### Finding the thickness of a film with (110) faces that gives AgGaS2 (I-42d) a chosen minimum direct gap

At what thickness of a film with (110) faces does the minimum direct gap of AgGaS2 (I-42d) reach 1.847 eV, within 0.020 eV? Calculations with PBE+D3(BJ) in CP2K answer this. Before these calculations, each structure was relaxed with PBEsol. Calculations can be done for 4, 6, 8 and 10 Å and for no other setting.

A first calculation at 6 Å gives 1.896 eV. That is too high. One run does not show which way to go, so we try 10 Å. This gives 1.769 eV. The target lies between the results at 6 Å and 10 Å. So we try 8 Å, between them. It gives 1.855 eV. This meets the target, 1.847 eV, within the tolerance. The search took three runs.